Screening crystals of two elements for a target density

We search 10 crystals of two elements for a crystal whose density is 6.849 g/cm³ to within 0.500 g/cm³. Each candidate is calculated separately with r2SCAN, using the unnamed plane-wave code.

The table gives the known mean atomic mass of every candidate.

\begin{tabular}{lrr}
\hline
candidate & structure & mean atomic mass (u) \\
\hline
LiSi2 & I4/mcm & 21.04 \\
Ta2Se5 & C2/m & 108.11 \\
FeP & Pnma & 43.41 \\
Pt2B & Pnnm & 133.66 \\
Ni2B & I4/mcm & 42.73 \\
Ge3Sb4 & P31c & 100.70 \\
Al7Ga & P4/mmm & 32.32 \\
Ag3W4 & Fmm2 & 151.28 \\
La3Tl & Cu3Au type & 155.28 \\
InTe & I4/mmm & 121.21 \\
\hline
\end{tabular}

For crystals of two elements, earlier results suggest that the density is mostly higher where the mean atomic mass is higher. We use this as a guide.

La3Tl is the first candidate. Its result is 7.919 g/cm³. The value is too high. Ag3W4, whose mean atomic mass is lower at 151.28 u, comes next and gives 15.331 g/cm³. The result for Ag3W4 moved away from the target, against the rule of thumb, so the mean atomic mass is not the only factor. We continue the search. Because the last result is too high, the next choice is FeP, a crystal with a lower mean atomic mass (43.41 u). It gives 6.360 g/cm³. This crystal meets the target within the tolerance, and no further candidates need to be checked.